At which pressure does the density of states near the Fermi level of CoNiTe2 (P-3m1) reach 0.748 states/eV per atom, to within 0.008 states/eV per atom? We answer this with PBE calculations in CP2K 2026.2. Keep in mind that runs can be done only at 0, 5, 10 and 20 GPa.

At 0 GPa, the first result is 0.849 states/eV per atom. Starting from an extreme setting gave a value that is too high. That leaves settings on one side only, and the next run, with 10 GPa, gives 0.748 states/eV per atom. This is within the tolerance, so the search ends here.